### A target effective hole mass and where to find it among sheets that contain zirconium

Here 14 sheets that contain zirconium are checked one at a time for an effective hole mass of 0.41 mₑ, to within 0.10 mₑ, using PBE+D3(BJ) in VASP 6.6.1. We have the band gap for all candidates from earlier calculations. They are listed here.

```
candidate            form  band gap (eV)
ZrHf2Ti2S10  single layer          0.592
ZrHfS4           2 layers          1.032
ZrS2             3 layers          0.964
ZrHfSe4      single layer          0.391
ZrSn2S6          2 layers          0.898
ZrHf2TiS8        2 layers          0.566
ZrHfN2Cl2    single layer          2.097
ZrPI             2 layers          0.547
ZrHf3Se7S        2 layers          0.399
Zr3Se2S4         2 layers          0.619
Zr2Se3S3         2 layers          0.298
Zr2Hf2Se3S5  single layer          0.618
ZrHf2S6      single layer          1.150
ZrNCl        single layer          1.917
```

We can use a trend seen before in sheets that contain zirconium: a larger band gap mostly comes with a larger effective hole mass. It points to the next candidate. The search opens with ZrHfN2Cl2, whose effective hole mass is 6.12 mₑ. Since the result is too high, we turn to Zr2Se3S3, which has a smaller band gap (0.298 eV). It gives 0.24 mₑ. By a linear estimate, the target needs a band gap of about 0.350 eV. Among the remaining crystals, ZrHfSe4 is closest at 0.391 eV. Its result is 0.17 mₑ. This time the band gap misled, and the result for ZrHfSe4 moved away from the target. The search goes on. Since the result is too low, we turn to ZrHf3Se7S, which has a larger band gap (0.399 eV). It gives 0.19 mₑ. That is below the target. A crystal with a larger band gap should help, so ZrPI (0.547 eV) is next, giving 0.37 mₑ. That matches 0.41 mₑ within the tolerance, so this is our crystal.